Adjusting the biaxial strain in the (110) plane to reach a set electronic permittivity in SiO2 (rutile)

Using LDA in Quantum ESPRESSO 7.5, we determined the biaxial strain in the (110) plane required for the electronic permittivity of SiO2 (rutile) to equal 3.65 within 0.01. Prior to these calculations, all structures were relaxed with PBEsol. Runs are available at 0, +1.5, +3 and +4.5 % and at no other settings.

The search started at 0 %, where the value obtained was 3.47.

The result at the limiting setting was too low, which left a single direction open for the search. The value obtained with +1.5 % was 3.52.

A straight line through the last two points reaches the target at about +5.4 %. The nearest available setting is +4.5 %, which gave 3.65.

The result is within the tolerance, and no further runs were needed. In total the search took three runs.